This search covers 11 crystals that contain platinum. The target is a maximum atomic spin moment of 3.68 μB, within 0.10 μB, calculated with PBE+U in VASP 6.6.1 for one candidate at a time.

The table below lists the volume per atom for each candidate, taken from earlier calculations.

```
candidate    structure  volume per atom (Å³)
EuAlIn6Pt2      I4/mmm                  23.6
Fe2PtO4           Imma                  12.0
Gd3PtGe2          Pnma                  24.4
Gd3Ag3Pt           R-3                  23.8
Gd4MgPt          F-43m                  28.9
MgCoPtO4          Imma                  11.3
Gd2In6Cd2Pt     P4/mmm                  24.3
EuPt4Ge12         Im-3                  19.7
Ba7FePt2O12        R32                  16.9
Lu2MnPtO6       P2_1/c                  11.8
EuPt2Bi2        P4/nmm                  26.3
```

Previous calculations on crystals that contain platinum show a tendency for the maximum atomic spin moment to be larger when the volume per atom is larger, and this informs the selection. The first candidate is EuAlIn6Pt2, whose maximum atomic spin moment comes out as 6.71 μB. Since the result is too high, Fe2PtO4 is chosen next for its smaller volume per atom of 12.0 Å³. The result is 3.72 μB. The crystal therefore meets the requirement, and the search stops after two runs.